Search over biaxial strain in the (001) plane for a wanted volume per atom of Si4GeSnN8 (Pm)

The aim of this search is to find the biaxial strain in the (001) plane at which the volume per atom of Si4GeSnN8 (Pm) reaches 11.909 Å³, within 0.030 Å³. Each setting is checked by a calculation with PET-MAD-S 1.6 in UPET. No runs can be made between the listed settings, which are -1.5, 0, +1.5 and +3 %.

The search begins at 0 %, where the calculation gives 11.703 Å³.

It is known that stretching a crystal usually gives it more volume. With the value so far too low, the workflow continues on the side this indicates and calculates +1.5 %, which yields 11.890 Å³. With this, the target of 11.909 Å³ is met within the tolerance, and no further runs are needed.